# Finding the strain along [1-100] under uniaxial stress that gives CuBi (NiAs type) a target Fermi velocity

I wanted to find the strain along [1-100] under uniaxial stress at which the Fermi velocity of CuBi (NiAs type) reaches 8.38 ×10⁵ m/s, within 0.02 ×10⁵ m/s, using PBE calculations in GPAW 26.7.0. Calculations can be carried out at 0, +1.2, +2.4 and +3.6 % and at no other setting.

At +3.6 %, the first result was 8.16 ×10⁵ m/s. Because the first result was too low at the extreme setting, only one side of the range is left to search. I took +1.2 % next and obtained 8.52 ×10⁵ m/s.

From a straight line through the last two runs I expected the target near +2.1 %. The run at +2.4 %, the nearest setting, gave 8.38 ×10⁵ m/s. The result lies within the tolerance of the target, so no further runs are needed.